The band gap of KLaTi2O6 (I-42m) is to be brought to 1.89 eV (tolerance 0.01 eV) by varying the biaxial strain in the (001) plane. Each run uses PBE in GPAW. Available settings for the runs: -0.8, 0, +0.8 and +1.6 %. No other values can be run.

Initial setting 0 %. Result: 1.95 eV. Result too high, direction unknown from one point. Run at -0.8 % gives 2.00 eV. A linear estimate gives about +0.96 %. Run at +0.8 %, nearest possible: 1.89 eV. The target was 1.89 eV, and this result is within tolerance. Done.